# Selection among crystals that contain tellurium by minimum direct gap

Which of 9 crystals that contain tellurium has a minimum direct gap of 1.5 eV, within 0.1 eV, is determined by calculating the minimum direct gap of one candidate at a time with HSE06@PBE in GPAW. Structural relaxation preceded the calculations and was carried out with PBEsol.

Known values of the mean atomic mass are available for all candidates and are given in the following table.

```
candidate    structure  mean atomic mass (u)
SnPbTeS            R3m                   121
Zn6WTeN8            Pm                    51
Cd6TeSe2S3          Cm                    88
TeO2        P2_12_12_1                    53
Rb2TeBr6         Fm-3m                    86
Mg2HgTe2Se        P3m1                    97
Zn5TeSe2S2        Imm2                    68
Zn2TeSe             P2                    84
Ca4Te3Se         P-4m2                    78
```

Earlier results for crystals that contain tellurium show that those with a higher mean atomic mass mostly have a smaller minimum direct gap. This guides the choice of candidates.

Starting with Rb2TeBr6, the calculated minimum direct gap is 2.8 eV. Since the value exceeds the target, the search moves to a higher mean atomic mass and takes Mg2HgTe2Se (97 u). Its result is 1.2 eV. Joining the two latest results by a straight line gives a mean atomic mass of roughly 95 u for the target. Among those left, Cd6TeSe2S3, with 88 u, lies nearest. Its result is 1.3 eV. The mean atomic mass of the wanted crystal is expected to lie between 86 u and 88 u, according to the results to date and the rule that guided the search. No untried candidate falls within these bounds, so the search ends here. The closest value, 1.3 eV, was obtained for Cd6TeSe2S3.